# Matching a wanted formation energy within crystals of space group Cm

Among 10 crystals of space group Cm, one is sought whose formation energy is 0.921 eV/atom within 0.080 eV/atom. Calculations with SevenNet-l3i5 in SevenNet 0.13.0 are run on one candidate after another.

The table below gives the mean atomic mass of each candidate, which is known beforehand.

```
candidate,mean atomic mass (u)
CdSnO3,55.82
AlGa2InS6,47.36
Al3Ga3As5P,57.97
Mg3ZnSe4,56.77
Al3GaIn2Sb3As3,80.86
MgHfO3,50.16
Rb6ScAlO6,48.62
Ge13Sn,75.92
Al5NiCu,36.74
GePb2C,124.76
```

Among crystals of space group Cm, a higher mean atomic mass has mostly gone with a higher formation energy in earlier results. That guides the choice here.

The first candidate is Ge13Sn. Its formation energy comes out at 0.007 eV/atom. The last result sits below the target. Next comes Al3GaIn2Sb3As3, with its higher mean atomic mass of 80.86 u, and it gives −0.235 eV/atom. The result for Al3GaIn2Sb3As3 moved away from the target, against the rule of thumb. So the mean atomic mass is not all that counts. Since the result is too low, we turn to GePb2C, which has a higher mean atomic mass (124.76 u). It gives 0.940 eV/atom. This is the one. No further candidates are needed.